For Cd4HgTe3Se2 (Imm2), the biaxial strain in the (100) plane giving a volume per atom of 33.06 Å³, to within 0.03 Å³, was sought through a series of calculations with r2SCAN in VASP. Only the settings -1, -0.5, 0, +0.5 and +1 % were open to calculation.

At 0 %, the starting point, the result was 32.72 Å³. The result up to this point was too low. Because stretching a crystal usually gives it more volume, the setting was changed to +1 %. This gave 33.07 Å³. With 33.07 Å³ at +1 %, the target of 33.06 Å³ was met after two runs. Interpolation between the runs placed the exact value of 33.06 Å³ at roughly +0.971 %.